What pressure puts the density of Ti2Mo2CN (I-4m2) at 7.19 g/cm³? Within 0.04 g/cm³ is good enough. We try settings one by one with r2SCAN in GPAW 26.7.0. The choices are 0, 3, 6 and 12 GPa. Those are the only settings we can run.

Let's begin at 0 GPa. We get 6.86 g/cm³.
So far the value is too low. We know that pressure raises the density. So the next setting is 3 GPa. It gives 6.97 g/cm³.
Right direction, too small a step. Next is 6 GPa. Result: 7.08 g/cm³.
We're closer, but not there yet. Keep going, to 12 GPa. That gives 7.29 g/cm³.
So the search ends without a match. The target is 7.19 g/cm³. It sits between 6 GPa and 12 GPa. There is no setting between those two. The best we have is 12 GPa, which gives 7.29 g/cm³. A linear estimate puts the target at about 9.1 GPa.

Here are all the runs, in the order we made them.

| pressure (GPa) | density (g/cm³) |
|---|---|
| 0 | 6.86 |
| 3 | 6.97 |
| 6 | 7.08 |
| 12 | 7.29 |